**Transverse strain of Al2In2AsN3 (Cm) as a function of strain along [010] under uniaxial stress**

Search over strain along [010] under uniaxial stress for Al2In2AsN3 (Cm). Target transverse strain: -0.49 % ± 0.08 %. Method PET-OMAD-S, program UPET. Runs are possible only at -2.4, -1.2, +1.2 and +2.4 %.

The first calculation, at -1.2 %, returns 0.36 %. As a crystal that is stretched in one direction usually shrinks across it, a value that is too high calls for a step toward +2.4 %. That run gives -0.84 %. A straight line through the last two runs reaches the target near +1.4 %. Nearest available setting +1.2 % gives -0.45 %. That meets the target of -0.49 % within tolerance. Search closed after three runs.

Runs so far, in the order they were carried out:

```
strain (%)  transverse strain (%)
-1.2                         0.36
2.4                         -0.84
1.2                         -0.45
```